# Which of the crystals of space group P4mm that contain tin has the mean nearest-neighbour distance we want?

Which of 12 crystals of space group P4mm that contain tin has a mean nearest-neighbour distance of 2.7483 Å, within 0.0300 Å? I calculate the mean nearest-neighbour distance with PBEsol in VASP 6.6.1, one candidate at a time. The following table gives the known mean atomic mass of every candidate.

```
candidate	mean atomic mass (u)
ZrSnO3	51.6
LiSnS3	44.4
TiSnO3	42.9
SnPbO3	74.8
Mn3Ir3Sn2	122.4
HfSnO3	69.0
CaSnS3	51.0
Ni3Ag3Sn2	92.1
Mn3GaCo3Sn	66.3
In4Ni3Sn	94.3
ZnSn2Pb3S6	93.1
CaTi2SnO6	35.1
```

To pick candidates, I rely on what earlier results show for crystals of space group P4mm that contain tin: those with a higher mean atomic mass mostly have a larger mean nearest-neighbour distance.

I begin the search with HfSnO3 and obtain 2.0963 Å. This is too low, so I take a crystal with a higher mean atomic mass next: In4Ni3Sn, whose mean atomic mass is 94.3 u. It gives 2.7489 Å. It matches the target of 2.7483 Å within the tolerance, so this is the crystal I was looking for.